Locating a prescribed ionisation energy within films with (001) faces

The aim is to find, among 15 films with (001) faces, one with an ionisation energy of 7.475 eV, within 0.200 eV. Candidates are calculated one after the other with HSE06 in Quantum ESPRESSO. The geometries had been relaxed with r2SCAN before the present calculations. Each candidate has a band gap from earlier calculations. These are listed below.

| candidate | crystal structure | film | band gap (eV) |
|---|---|---|---|
| CaBr2(001) | rutile | 8.8 Å | 5.3 |
| CsAgCl2(001) | Cmcm | 5.5 Å | 4.3 |
| SiO2(001) | rutile | 9.4 Å | 4.4 |
| ZrTiO4(001) | P2_1 | 5.1 Å | 4.2 |
| TiO2(001) | Pbcn | 4.9 Å | 4.0 |
| CaMoO4(001) | I4_1/a | 11.3 Å | 4.8 |
| LiScO2(001) | P4_12_12 | 4.9 Å | 4.3 |
| CdCl2(001) | Pnnm | 3.9 Å | 4.7 |
| SrS(001) | rock salt | 17.9 Å | 3.5 |
| CaCl2(001) | Pnnm | 6.2 Å | 5.9 |
| La3SiI5(001) | P-1 | 9.1 Å | 1.0 |
| NaHS(001) | P2_1/m | 11.6 Å | 4.3 |
| MgNb2S4(001) | Pnnm | 6.7 Å | 0.6 |
| BaO(001) | rock salt | 8.4 Å | 2.9 |
| CaSO4(001) | Cmcm | 14.0 Å | 7.2 |

The search is guided by earlier results for films with (001) faces, in which a larger band gap mostly came with a higher ionisation energy.

1. For SrS(001), the first candidate, the ionisation energy is 5.173 eV.
2. Below target, so the next candidate is CaCl2(001), with a larger band gap of 5.9 eV. It gives 7.422 eV.

This matches 7.475 eV within the tolerance. The search ends here.